What we want is the strain along [1-100] under uniaxial stress at which HfSiC2 (P3m1) has an effective hole mass of 0.61 mₑ, give or take 0.01 mₑ. To find it, we run r2SCAN calculations in Quantum ESPRESSO 7.5. For the structures, we used ones already relaxed with PBEsol, a separate method from the one used here. Before guessing, remember that the setting can only be -2.4, -1.6, -0.8 and 0 %, because those are the runs we are able to do.

First we try 0 %, which gives 0.86 mₑ. Look at where we started: an end of the range, and the value was already too high. Only one direction is left, so we go to -0.8 %, which gives 0.75 mₑ. Drawing a straight line through these two points, the target falls at roughly -1.82 %. We go to -1.6 %, the closest setting we can use, and get 0.66 mₑ. A straight line through the last two runs hits the target at about -2.04 %. The nearest available setting is -2.4 %, and there we get 0.60 mₑ. Here the result is inside the tolerance, and the search is done after four runs.